# Crystals that contain tungsten: screening for a given density

This page records a search among 15 crystals that contain tungsten for a density of 16.957 g/cm³ (tolerance 0.400 g/cm³). Calculations were done one by one with PBE in VASP. Known mean atomic mass of the candidates:

```
candidate  structure  mean atomic mass (u)
TaW2N3         P-6m2                    98
W2MoS9          Cmmm                    63
CuW             R-3m                   124
KCuWN2         P-4m2                    63
WMoSi4        P2_1/m                    65
TiVWN3          P3m1                    54
Nb2WCN2           Cm                    68
Hf3WO8          Amm2                    71
HfCo2WSi2     Pmc2_1                    89
WC         NiAs type                    98
NbWSi2Ge2       P4mm                    80
ZrHfWN3         P3m1                    83
Ir2RuWO8        Cmmm                    66
NbW4            C2/m                   166
Nb3WMo2C3       P3m1                    77
```

I chose the next candidate using a trend from earlier results for crystals that contain tungsten: where the mean atomic mass is higher, the density is mostly higher as well.

1. First candidate: W2MoS9, with 3.712 g/cm³.
2. Below the target, so I went to a higher mean atomic mass. NbW4 (166 u) gives 16.713 g/cm³.

That matches the target of 16.957 g/cm³ within the tolerance, so this crystal is the one, found after two runs.